## Matching a wanted surface energy within films with (001) faces that contain indium

Out of 11 films with (001) faces that contain indium, we want the one with a surface energy of 0.44 J/m², within 0.06 J/m². Candidates are calculated in turn with r2SCAN, using VASP 6.6.1.

Here is the mean nearest-neighbour distance of each candidate, as found in earlier calculations.

\begin{tabular}{lrrr}
\hline
candidate & crystal structure & film & mean nearest-neighbour distance (Å) \\
\hline
In2AsP(001) & P2\_13 & 11.1 Å & 2.5391 \\
Ta4InTe4Se4(001) & F-43m & 16.5 Å & 2.6098 \\
NbInO4(001) & P2/c & 7.7 Å & 1.9297 \\
TaInO4(001) & P2/c & 7.8 Å & 1.9358 \\
InN(001) & rock salt & 4.7 Å & 2.3042 \\
InI(001) & Cmcm & 7.0 Å & 3.1575 \\
In2Ni3Sb2(001) & C2/m & 5.0 Å & 2.5492 \\
In2O3(001) & C2/m & 6.6 Å & 2.1492 \\
MgInBr3(001) & Pnma & 22.7 Å & 2.7393 \\
AlGaInN3(001) & P2\_1 & 9.8 Å & 1.8986 \\
GaInS3(001) & C2/m & 14.0 Å & 2.3429 \\
\hline
\end{tabular}

We can use what is known for films with (001) faces that contain indium. In earlier results, those with a larger mean nearest-neighbour distance mostly had a lower surface energy, so that is how we pick.

For TaInO4(001), the first candidate, the surface energy is 1.58 J/m². Above the target, so a larger mean nearest-neighbour distance is next: MgInBr3(001) with 2.7393 Å. Result: 0.08 J/m². Fit a straight line to the last two results and the target falls at a mean nearest-neighbour distance of roughly 2.5465 Å. We take In2Ni3Sb2(001), with 2.5492 Å, and get 0.55 J/m². A linear estimate through the last two points suggests a mean nearest-neighbour distance near 2.5937 Å. Ta4InTe4Se4(001), with 2.6098 Å, is the nearest candidate left, and it gives 0.18 J/m². Look at the interval first. The rule and the results put the wanted mean nearest-neighbour distance between 2.5492 Å and 2.6098 Å. Then look at what is still untried: none of it lands in that interval. That leaves In2Ni3Sb2(001) as the closest result, at 0.55 J/m², after four runs.